The aim is to locate the pressure for which HfSeS (P-3m1) has a lattice parameter a of 3.5377 Å, accurate to 0.0060 Å, and VASP 6.6.1 calculations at the LDA level serve this purpose. Only the settings 0, 2, 4 and 8 GPa are accessible to the calculations, which restricts the comparison to these points.

The first run, at 2 GPa, gives 3.5700 Å.

The result so far was too high, and since pressure usually shortens the lattice parameters, the next run used 4 GPa, which gave 3.5382 Å. The search is complete after two runs: 4 GPa gives 3.5382 Å, which meets the target.